For Bi2TeSe2 (R-3m), a volume per atom of 30.92 Å³ is targeted, with a tolerance of 0.10 Å³. The share of Se replaced by S is varied, and each setting is calculated with r2SCAN+D3(BJ) in the unnamed plane-wave code. Runs could be carried out at 0, 25, 50, 75 and 100 % and at no other setting.

Starting at 50 %, the calculation returns 29.82 Å³. The result lies below the target. To find the direction, a second run follows at 0 %, giving 30.89 Å³. The result meets the target of 30.92 Å³ within the tolerance. No further run is needed, and the search ends after two runs.